Out of 8 crystals of space group P2_13, we want the one with a Debye temperature of 462.9 K within 20.0 K. The Debye temperature comes from PET-OMat-S calculations in UPET, done candidate by candidate. From earlier calculations we already know the mean nearest-neighbour distance of every candidate. Here they are:

```
candidate  mean nearest-neighbour distance (Å)
CoSi                                    2.3065
RuSi                                    2.3828
FeSi                                    2.2655
AlPt                                    2.6244
BaPtBi                                  2.9149
AuSnSb                                  2.7966
RhSi                                    2.4991
NiSi                                    2.3605
```

A useful guide for crystals of space group P2_13: in earlier results, a larger mean nearest-neighbour distance mostly came with a lower Debye temperature. We choose candidates with this in mind.

First up is AuSnSb, with a result of 146.9 K. Below target, so we go to RuSi, whose mean nearest-neighbour distance is smaller at 2.3828 Å. Result: 460.5 K. The result lies within the tolerance, so this crystal is the one we wanted.